**Screening crystals that contain sulfur by band gap**

Which of 11 crystals that contain sulfur has a band gap of 4.2 eV, within 0.1 eV? To answer this, we calculated the band gap of the candidates one at a time, with PBE0 in VASP. The table below gives the mean atomic mass of each candidate, which was known before the search began.

```
candidate     structure  mean atomic mass (u)
CaS           rock salt                  36.1
BaS           rock salt                  84.7
Mg2SO              P3m1                  24.2
CdS         zinc blende                  72.2
CdS            wurtzite                  72.2
LiHS               Ama2                  13.3
EuS           rock salt                  92.0
HfS2          CdI2 type                  80.9
K2S        antifluorite                  36.8
Ba2SO            P4/mmm                  80.7
Na2S       antifluorite                  26.0
```

The selection was guided by the trend seen earlier for crystals that contain sulfur, in which a higher mean atomic mass mostly comes with a smaller band gap.

The search opened with CdS (wurtzite), which gave 2.9 eV. That was lower than wanted, so the search continued with K2S, which has a lower mean atomic mass at 36.8 u. Its result was 4.0 eV. The last two results, joined by a straight line, suggest a mean atomic mass of about 30.4 u. The nearest remaining candidate is Na2S (26.0 u), for which we found 4.2 eV. With this result the sought crystal had been found, and no further candidates were examined.